A crystal with a set density of states near the Fermi level, sought among crystals that contain tantalum

Sought: which of 10 crystals that contain tantalum has a density of states near the Fermi level of 0.181 states/eV per atom, within 0.040 states/eV per atom. The density of states near the Fermi level is calculated with PBE+rVV10L in VASP 6.6.1, one candidate at a time.

Listed below is the mean atomic mass of each candidate, known beforehand.

\begin{tabular}{lrr}
\hline
candidate & structure & mean atomic mass (u) \\
\hline
Ta3Pt5W2 & P4/mmm & 188.59 \\
TaNbW2 & P4/mmm & 160.38 \\
TaRu & CsCl type & 141.01 \\
Ta2Co3Ru3 & Pmmm & 105.24 \\
TaReMoP3 & P-6 & 92.67 \\
TaS2 & P6\_3/mmc & 81.69 \\
TaAl3 & I4/mmm & 65.47 \\
TaW2Si6 & Fmmm & 79.68 \\
TaNbN2 & P-6m2 & 75.47 \\
TaW2Mo & P4/mmm & 161.15 \\
\hline
\end{tabular}

Among crystals that contain tantalum, a higher mean atomic mass has mostly gone with a higher density of states near the Fermi level in earlier results. The choice is guided by this.

The first candidate is TaRu, with a density of states near the Fermi level of 1.540 states/eV per atom.

Too high. Next comes TaAl3, whose mean atomic mass is lower (65.47 u). Result: 0.162 states/eV per atom.

With 0.162 states/eV per atom, TaAl3 meets the target. This took two runs.